The density of ZrMnO3 (R3c) depends on the biaxial strain in the (0001) plane, and PBEsol runs in VASP 6.6.1 are used to find where it reaches 5.473 g/cm³, within 0.005 g/cm³. The set of permitted settings is limited to -0.75, 0, +0.75 and +1.5 %.

A first calculation at 0 % gives 5.438 g/cm³. -0.75 % is chosen next because the value is too low and stretching a crystal usually lowers its density. The calculation returns 5.474 g/cm³.

The result matches the target 5.473 g/cm³ within the tolerance, so no further runs are needed. An interpolation between the runs puts the exact target of 5.473 g/cm³ near -0.729 %.